The task is to find the biaxial strain in the (0001) plane at which the volume per atom of TaP (WC type) reaches 16.19 Å³, within 0.04 Å³, using PET-OMat-S calculations in UPET. Runs are possible at -1.2, 0, +1.2 and +2.4 % only, so the answer has to be one of these settings.

A first run is made at 0 % and gives 15.94 Å³. It is known that stretching a crystal usually gives it more volume. With the current value too low, this points to +1.2 %, and the result there is 16.20 Å³. Here the target of 16.19 Å³ is met within the tolerance, after two runs in total.